## Locating the thickness of a film with (100) faces that yields a desired minimum direct gap for ZrO2 (P4_2/nmc)

At which thickness of a film with (100) faces does the minimum direct gap of ZrO2 (P4_2/nmc) reach 2.64 eV, within 0.04 eV? We answer this with PBE calculations in VASP. Calculations are available only at 5.4, 9.1, 12.7 and 16.3 Å.

At 16.3 Å, the initial calculation yields 3.44 eV.

The opening run at the edge of the range produced a value that is too high. With one side excluded, the search continues at 9.1 Å, which yields 3.05 eV.

The step was too small, though correctly directed. The next run, at 5.4 Å, gives 2.64 eV.

The result is close enough to the target of 2.64 eV, so no further runs are needed.